# Tuning the pressure to reach a chosen band gap in SrMgH4 (Cmc2_1)

Here is the question. At which pressure does the band gap of SrMgH4 (Cmc2_1) reach 2.227 eV, within 0.020 eV? We answer it with LDA (VWN) calculations in FLEUR. One point on the geometry. The structures come from an earlier relaxation with PBE. Nothing between the listed points is computed. The available settings are 0, 2, 4 and 6 GPa.

The search begins at 6 GPa, which gives 2.061 eV. At the extreme setting used first, the computed value is too low. The remaining settings lie on a single side, and 4 GPa is taken next. It gives 2.171 eV. The value improved but has not reached the target. So we continue to 2 GPa, which gives 2.275 eV. So no available setting meets the target of 2.227 eV. The neighbours 2 GPa and 4 GPa bracket it. Both results miss the tolerance. The nearer one is 2 GPa, giving 2.275 eV. A linear estimate puts the target at about 2.9 GPa.

All the runs are collected in the table that follows. The order is the order in which they were made.

```json
[
  {"pressure (GPa)": 6, "band gap (eV)": 2.061},
  {"pressure (GPa)": 4, "band gap (eV)": 2.171},
  {"pressure (GPa)": 2, "band gap (eV)": 2.275}
]
```